Finding the strain along [001] under uniaxial stress that gives Si2GeO6 (C222) a chosen minimum direct gap

In this search, the setting that changes is the strain along [001] under uniaxial stress, and the goal is a minimum direct gap of 8.160 eV for Si2GeO6 (C222), within 0.005 eV. All runs use GLLB-SC in GPAW 26.7.0. The crystal structures used here had been relaxed beforehand with a different method, r2SCAN. The calculations can only be carried out at a fixed set of settings, namely -1, -0.5, 0, +0.5 and +1 %.

The search opens at 0 %, with a result of 8.216 eV. The value is above the target, but from one run we cannot yet tell which way the setting should change. A second run at -0.5 % gives 8.240 eV. Drawing a straight line through the two most recent results points to about +1.17 %. We take the closest setting, +1 %, and get 8.161 eV. That result lies within the tolerance, and the search ends here, after three runs.